Question for this entry: at which share of S replaced by Se does the maximum zone-centre vibration frequency of Cu3AsS4 (P-43m) come to 247.5 cm⁻¹ (within 20.0 cm⁻¹)? I answer it with PET-OMat-S runs in UPET 0.3.1. Runs are possible at 0, 25, 50, 75 and 100 % and at no other setting.

First setting tried: 0 %. Result: 310.3 cm⁻¹. My starting point was already at the end of the range, and the result there was too high. That leaves only one direction to go, so the next run was 50 %, which gave 298.2 cm⁻¹. Still short of the target after a step the right way. I tried 100 %, further on: 201.7 cm⁻¹. A straight line through the last two runs reaches the target at about 76 %. The nearest setting available is 75 %, which gives 282.2 cm⁻¹. The search ends here. 247.5 cm⁻¹ lies between what 75 % and 100 % give, and there is nothing available between them. Both results are outside tolerance. Closest: 75 %, 282.2 cm⁻¹. Linear estimate for the target: about 86 %.